Using PBE in SIESTA, we calculate the effective electron mass of 11 crystals of space group I-42m one after the other until one reaches 0.491 mₑ within 0.040 mₑ. A relaxation with PBEsol precedes these calculations and fixes the crystal structures. The following table gives, for every candidate, the band gap known from earlier calculations.

| candidate | band gap (eV) |
|---|---|
| LaYAl2O6 | 3.69 |
| BaHfAl2O6 | 3.47 |
| ZrHf3S8 | 0.96 |
| LiHf2BiO6 | 2.26 |
| ZrHf3Se8 | 0.62 |
| BaSrHf2O6 | 3.93 |
| ZrHf3O8 | 4.40 |
| NaHf2BiO6 | 2.32 |
| SrHfAl2O6 | 3.29 |
| KLaSn2O6 | 1.56 |
| HfAl2PbO6 | 2.45 |

Earlier results for crystals of space group I-42m show that those with a larger band gap mostly have a larger effective electron mass. This guides the choice of candidates.

A first calculation, for ZrHf3S8, returns 0.227 mₑ. We are below the target and move to KLaSn2O6, whose band gap of 1.56 eV is larger. This gives 0.312 mₑ. A straight line through the last two results puts the target at a band gap of about 2.82 eV. Among the remaining candidates, HfAl2PbO6 comes nearest (2.45 eV), and it gives 0.985 mₑ. This result is too high, so we turn to a crystal with a smaller band gap: LiHf2BiO6, whose band gap is 2.26 eV. It gives 0.465 mₑ. The crystal therefore satisfies the condition, and the search stops here.